Among 11 crystals that contain nitrogen, which one has an effective electron mass of 0.167 mₑ, within 0.020 mₑ? Calculations with r2SCAN in VASP check one candidate at a time.

The table below gives the band gap for each candidate. The values come from earlier calculations.

```
candidate	structure	band gap (eV)
Li4IN	R-3m	2.166
Ga2B3P2N3	Cm	1.407
AlIn7N8	Pm	0.362
HfNF	half-Heusler	4.414
Si3Ge3N8	C2	3.513
Al3InN4	Pm-3m	2.720
TaN	I4_1md	0.743
Sc3Al2InN6	P1	1.855
Sc3AlGaN5	Cm	1.223
AlGa4P4N	Cm	0.579
Hf2GeN4	P-3m1	0.798
```

Among crystals that contain nitrogen, earlier results link band gap and effective electron mass. A larger band gap mostly means a larger effective electron mass. We pick candidates on that basis.

The calculation for Li4IN comes first. It gives an effective electron mass of 0.391 mₑ. This is too high, so we need a smaller band gap. Sc3AlGaN5 has 1.223 eV. Its result is 0.407 mₑ. The result for Sc3AlGaN5 moved away from the target. This goes against the rule of thumb. So the band gap is not all that counts. The search goes on. Since the result is too high, AlGa4P4N is chosen next for its smaller band gap of 0.579 eV, and it gives 0.153 mₑ. The result meets 0.167 mₑ. This is the crystal we sought, found after three runs.